Task: find the volume per atom at which the pressure of PbSe (zinc blende) reaches 0.1 GPa, within 0.4 GPa. Calculations use LDA in VASP. The calculations cover 33.439, 37.656, 38.933 and 39.238 Å³. No other settings are available.

Start at 33.439 Å³. Result: 5.9 GPa.

Current result: too high. From physics, a smaller volume means a higher pressure. So the search moves to 37.656 Å³. Result: 0.1 GPa.

This is within the tolerance. The search ends after two runs.